# Screening crystals of three elements for a given maximum zone-centre phonon frequency without LO shift

Which of these 13 crystals of three elements has a maximum zone-centre phonon frequency without LO shift of 657.92 cm⁻¹, within 20.00 cm⁻¹? We calculate the maximum zone-centre phonon frequency without LO shift with r2SCAN in the unnamed code, one candidate at a time.

For each candidate, the bulk modulus is known from previous calculations. We list these values first.

| candidate | bulk modulus (GPa) |
|---|---|
| CuSi2P3 (Imm2) | 105.52 |
| Co2SiGe (P2_1) | 208.41 |
| GaInO3 (R32) | 202.04 |
| GePb4C3 (P-43m) | 71.33 |
| TiGeO4 (Cmmm) | 240.91 |
| Ga2InN3 (Imm2) | 174.52 |
| NaZnGe (P4/nmm) | 38.13 |
| GePb2C (P-4m2) | 58.17 |
| Hf2CO (P-3m1) | 219.82 |
| TiSiO4 (Cmmm) | 269.12 |
| TiNbMo2 (Heusler) | 201.15 |
| Al2MoO6 (P4_2/mnm) | 233.83 |
| GeSn2C (P-4m2) | 80.25 |

Among crystals of three elements, a higher bulk modulus has mostly gone with a higher maximum zone-centre phonon frequency without LO shift in earlier results. This tells us where to look first.

Our first calculation is for TiSiO4, with a result of 874.50 cm⁻¹. That is too high, so we turn to a crystal with a lower bulk modulus: TiNbMo2, with 201.15 GPa. It gives 269.46 cm⁻¹. Fitting a straight line through the last two points, we aim for a bulk modulus of about 244.79 GPa. That leads us to TiGeO4 (240.91 GPa), which gives 826.41 cm⁻¹. From the last two results, a straight line suggests a bulk modulus of roughly 228.88 GPa. Among the candidates still open, Al2MoO6 is closest with 233.83 GPa. It gives 872.97 cm⁻¹. The result for Al2MoO6 moved away from the target, against the rule of thumb. So bulk modulus is not all that counts, and we carry on with the search. To bring the result down, we pick a crystal with a lower bulk modulus, namely GaInO3 at 202.04 GPa. The calculation gives 646.71 cm⁻¹. This result agrees with 657.92 cm⁻¹ within the tolerance, and the search ends with this crystal after five runs.